This example asks at which share of Ga replaced by Al the lattice parameter c of Ga2O3 (C2/m) equals 5.72 Å, to within 0.01 Å. We answer it by calculations in CP2K 2026.2 with PBE. Calculations are available only at the following settings: 0, 25, 50, 75 and 100 %.

The first run, at 100 %, gives 5.67 Å. Since the first run already sat at one end of the range of settings and its value was too low, the remaining candidates all lie on one side of it. Of these, 75 % comes next, and it gives 5.72 Å. This lies close enough to the target, and we stop here.